Let's find the biaxial strain in the (11-20) plane at which the maximum zone-centre phonon frequency without LO shift of GaAlN2 (P3m1) hits 642.39 cm⁻¹, within 1.00 cm⁻¹. We use SevenNet with SevenNet-0 for each run. Keep in mind that runs are possible only at -1, 0, +1 and +2 %, and at no other setting.

We begin at 0 %, which gives 660.35 cm⁻¹.

The result is too high, and we need a second point to know which way to move. At +2 % we get 641.80 cm⁻¹.

Close enough, so no further runs are needed.

An interpolation between the runs suggests that exactly 642.39 cm⁻¹ is reached at about +1.94 %.